### A target band gap among crystals that contain gallium

Which of 15 crystals that contain gallium has a band gap of 1.72 eV, within 0.08 eV? The band gap is calculated for one candidate at a time, with r2SCAN+D3(BJ) in GPAW 26.7.0. The calculations used structures relaxed beforehand with PBEsol.

The table below gives the known mean atomic mass of every candidate.

```
candidate,mean atomic mass (u)
Ga2AsP (R3m),61
Al3Ga3AsP5 (Cm),43
Ga3SbAs2 (I-4m2),80
SrAl2Ga2 (Imm2),56
GaInS3 (R32),56
Ga6SbAs5 (P3m1),76
Ga2SbAs (R3m),84
GaCu6Sn (Pmm2),71
Al2GaAsP2 (Imm2),43
AlGa3InAs5 (C2),73
Ga6PN5 (Cm),43
GaTlAsP (I-4m2),95
GaAlP2 (Cm),40
GaAlAs2 (Pmn2_1),62
Ga2SiGeO7 (Cm),32
```

Earlier results for crystals that contain gallium show that those with a higher mean atomic mass mostly have a smaller band gap. This trend guided the choice of candidates.

1. The first calculation, for SrAl2Ga2, gives 0.00 eV.
2. This is too low. A crystal with a lower mean atomic mass is next. This is Ga2SiGeO7, with a mean atomic mass of 32 u. It gives 3.47 eV.
3. The value is too high. The search moves to a higher mean atomic mass. Al3Ga3AsP5, with 43 u, gives 1.77 eV.

This crystal is the one sought. The search needed three runs in total.